Crystals of space group R3m screened for a target effective hole mass

We look for a crystal with an effective hole mass of 1.20 mₑ, within 0.04 mₑ, among 10 crystals of space group R3m. Candidates are calculated one at a time with r2SCAN, using VASP. The calculations were performed on crystal structures previously relaxed with PBEsol. From earlier calculations, the minimum direct gap is already known for each candidate. The values are as follows.

```
candidate,minimum direct gap (eV)
Al4GaSb5,0.99
AlIn6As3P4,0.70
Mg3Al2O6,4.46
AlCuAsCl,1.55
LiSbSO,2.26
LiSbTeO,1.81
Ga2CS,1.49
TlBiTeSe,0.43
Ge4SnTe2S3,0.34
LiSbSeO,2.17
```

Among crystals of space group R3m, a larger minimum direct gap has mostly gone together with a larger effective hole mass in earlier results, and the search uses this to choose the next candidate.

We start with TlBiTeSe, which gives 0.12 mₑ.

Since the value is too low, the next choice is LiSbSeO, with a larger minimum direct gap of 2.17 eV. The result is 0.60 mₑ.

A linear estimate puts the target at a minimum direct gap of about 4.35 eV. Of the remaining crystals, Mg3Al2O6 comes closest with 4.46 eV, and its calculation gives 2.82 mₑ.

This is too high, so the next candidate has a smaller minimum direct gap: LiSbSO, whose minimum direct gap is 2.26 eV. It gives 0.68 mₑ.

After four runs, the search ends without a match. The results so far, together with the rule that guided the search, place the wanted crystal at a minimum direct gap between 2.26 eV and 4.46 eV. None of the remaining candidates falls in that range. The closest result was that of LiSbSO, at 0.68 mₑ.